This search covers 14 crystals that contain cadmium. The target is a band gap of 2.6 eV, within 0.1 eV. We run PBEsol in Quantum ESPRESSO for one candidate at a time. Earlier calculations give the formation energy of each candidate. The table lists them.

| candidate | structure | formation energy (eV/atom) |
|---|---|---|
| Ta2CdO6 | C2/m | -2.5129 |
| ZrCdF6 | R-3m | -2.6767 |
| CdPb2S3 | P-3m1 | -0.5471 |
| ScAlCdAg | F-43m | -0.2566 |
| Cd2SeS | Pmc2_1 | -0.5886 |
| Mg3CdSeS3 | P3m1 | -1.1739 |
| BaCdAs2O7 | P-1 | -1.6698 |
| MgSc2Al2CdO8 | Pm | -2.9026 |
| HfCdSeO2 | P4/mmm | -1.8389 |
| Cd3PtTeSe3 | P4/mmm | -0.2483 |
| Cd2SbBr | P3m1 | -0.2468 |
| GaCd2AuO4 | Aem2 | -0.9246 |
| Na2CdCl4 | Pbam | -1.5468 |
| CdSnSeS | P3m1 | -0.4710 |

We use a trend from earlier results. In crystals that contain cadmium, a higher formation energy usually comes with a smaller band gap.

1. The first candidate is Cd2SeS. The calculation gives 0.7 eV.
2. Too low. We move to a lower formation energy and choose BaCdAs2O7, whose formation energy is -1.6698 eV/atom. The result is 2.6 eV.

This matches the target of 2.6 eV. The search ends here.